The aim of this search is to identify, among 9 crystals with the Heusler structure, one whose Fermi velocity equals 7.996 ×10⁵ m/s to within 0.200 ×10⁵ m/s. Each candidate was calculated individually with SIESTA at the vdW-DF-cx level. The following table gives the known mean atomic mass for every candidate.

| candidate | mean atomic mass (u) |
|---|---|
| LiIn2Rh | 85 |
| Li2CuAs | 38 |
| LiGa2Rh | 62 |
| LuTlCu2 | 127 |
| LiNi2Sn | 61 |
| TiFe2Sn | 70 |
| Li2AgAu | 80 |
| InAuPd2 | 131 |
| Li2CuSb | 50 |

The choice of the next candidate draws on earlier results for crystals with the Heusler structure, in which a higher mean atomic mass was mostly accompanied by a higher Fermi velocity.

The first calculation, for LiNi2Sn, yields a Fermi velocity of 5.104 ×10⁵ m/s. Being below the target, this result points to a higher mean atomic mass. LiIn2Rh, with 85 u, was therefore calculated next and gives 8.870 ×10⁵ m/s. A linear estimate from the two most recent results places the target near a mean atomic mass of 79 u. The nearest remaining candidate is Li2AgAu, with 80 u, which yields 10.012 ×10⁵ m/s. The result for Li2AgAu moved away from the target, contrary to the rule of thumb, so the mean atomic mass is evidently not the only factor. As the result exceeds the target, we turned to LiGa2Rh, whose mean atomic mass is lower (62 u). The calculated value is 7.938 ×10⁵ m/s. This crystal is therefore the one sought, and the search ends here.